**Finding the biaxial strain in the (001) plane that gives InBP2 (P-4m2) the wanted mean nearest-neighbour distance**

The question is simple to state: what biaxial strain in the (001) plane gives InBP2 (P-4m2) a mean nearest-neighbour distance of 2.187 Å, to within 0.002 Å? Calculations with PBE in GPAW provide the answer. The settings at which I am able to carry out runs are 0, +1, +2 and +3 %.

I start with a run at +3 % and obtain 2.221 Å. My result is too high at this point. Since stretching a crystal usually moves its atoms apart, the next setting should be +1 %. It gives 2.199 Å. Fitting a straight line through the two latest runs, I estimate -0.1 %. At 0 %, the closest setting available, the value is 2.188 Å. That is close enough to the target of 2.187 Å, and I stop after three runs.

To close, I list the runs described above in the table below, kept in the order in which I ran them.

```
strain (%)	mean nearest-neighbour distance (Å)
3	2.221
1	2.199
0	2.188
```